# The mean nearest-neighbour distance of crystals that contain carbon: a search for a target value

Calculations with optB88-vdW in CP2K are used to identify which of 12 crystals that contain carbon reaches a mean nearest-neighbour distance of 2.4069 Å, within 0.0200 Å, by taking the candidates one at a time. We already have the mean atomic mass for all candidates, and it is listed below.

```
candidate,mean atomic mass (u)
Si3Ge5Sn3C (P3m1),67.96
HfVCN (R3m),63.86
TaNb2C3 (Amm2),67.13
ZrTaC2 (R-3m),74.05
LaBC (I4mm),53.91
ZrHf3C4 (Cmmm),84.34
GeSn2C (P-4m2),80.52
GeSn6C7 (R3m),62.07
Zr3HfC3N (Amm2),62.78
Si3C (P2/m),24.07
GePb4C5 (R3m),96.15
HfNb2CN2 (P3m1),67.39
```

Among crystals that contain carbon, a higher mean atomic mass has mostly gone together with a larger mean nearest-neighbour distance in earlier results, and the search uses this to decide which candidate to try.

Our first calculation is for TaNb2C3, and it returns a mean nearest-neighbour distance of 2.2717 Å. Because the last value is too low, the next candidate should have a higher mean atomic mass. GeSn2C, at 80.52 u, is chosen and yields 2.4064 Å. This crystal is therefore the one the search was looking for.